We want to find the share of Zn replaced by Hg at which ZnSe (zinc blende) has a lattice parameter a of 5.771 Å, to within 0.030 Å, using PBEsol in VASP. Only the settings 0, 25, 50, 75 and 100 % are available for runs, so the search is limited to these.

The first run, at 75 %, gives 6.016 Å. Since the value is too high and one point alone gives no direction, we try 50 % next, which yields 5.889 Å. A linear estimate based on the last two runs suggests about 27 %, so the next run is at 25 %, which comes out at 5.762 Å. That is close enough to the target of 5.771 Å, and no further runs are needed.